Calculations with rev-vdW-DF2 in CP2K are carried out on 15 crystals that contain germanium, one at a time, to find one with a Young's modulus of 68.55 GPa, within 3.00 GPa.

For all candidates, the formation energy has already been calculated. The values are collected below.

| candidate | formation energy (eV/atom) |
|---|---|
| Ge2TeS (P4/mmm) | −0.17 |
| Si3Ge5Pb2 (I-4m2) | 0.20 |
| Ge4TeSe2S (Pm) | −0.27 |
| GeSnS2 (R3m) | −0.46 |
| Ge4SeS3 (R3m) | −0.40 |
| GeSn (wurtzite) | 0.06 |
| GeSn (zinc blende) | 0.04 |
| Ge4Se3S (Pm) | −0.34 |
| Ge3C (R3m) | 0.57 |
| GeSnTeSe (R3m) | −0.33 |
| ScGe2SbTe5 (R3m) | −0.42 |
| Ge4Se3S (R3m) | −0.35 |
| GeC3 (P-4m2) | 0.87 |
| Sc3GaGe (Pm-3m) | −0.16 |
| Rb2Ge2I3Cl3 (Pmmm) | −1.26 |

In earlier results for crystals that contain germanium, those with a higher formation energy have mostly shown a higher Young's modulus. The search makes use of this relation when selecting candidates. The first calculation is carried out for Si3Ge5Pb2 and yields a Young's modulus of 77.31 GPa. Being above the target, this result points to a crystal with a lower formation energy. GeSn (wurtzite), whose formation energy is 0.06 eV/atom, gives 67.96 GPa. This crystal is therefore the one sought, and the search ends after two runs.